Among 10 single layers that contain iodine, which one reaches an effective hole mass of 1.96 mₑ within 0.05 mₑ? The effective hole mass is calculated for a single candidate at a time, using PBE+D3(BJ) in GPAW 26.7.0. The following table summarises what earlier calculations tell us about the minimum direct gap of each candidate.

```
candidate,minimum direct gap (eV)
BiSbI6,2.47
BiI3,2.68
CdI2,2.67
Zn2PI,1.18
SbAsI6,2.15
CuI,2.05
AuI,1.97
Sb2IBrO2,1.91
SbI3,2.33
MgPb3I8,2.73
```

Previous results for single layers that contain iodine point to a simple trend, in which those with a larger minimum direct gap mostly also have a larger effective hole mass. The choice of candidates follows this trend.

AuI goes first, with an effective hole mass of 0.41 mₑ.

To bring the result up, we choose MgPb3I8, whose minimum direct gap is larger at 2.73 eV. The calculation gives 1.99 mₑ.

Its value matches the target of 1.96 mₑ within the tolerance, so this is the crystal the search was meant to find.